Search over strain along [010] under uniaxial stress for a target mean nearest-neighbour distance in NbSn2 (Fddd)

Goal: a mean nearest-neighbour distance of 2.8913 Å (within 0.0008 Å) for NbSn2 (Fddd), reached by changing the strain along [010] under uniaxial stress. Calculations were done with PET-MAD-S 1.6 in UPET 0.3.1. Runs were only possible at -0.5, 0, +0.5 and +1 %.

The search began at -0.5 %. The result was 2.8800 Å. Because stretching a crystal usually moves its atoms apart and the last result was too low, the next setting followed directly: 0 %. Its run gave 2.8846 Å. The last two runs, joined by a straight line, pointed to about +0.73 %. The next run was at +0.5 %, the nearest available setting, and gave 2.8913 Å. With that, the target was met and the search was closed.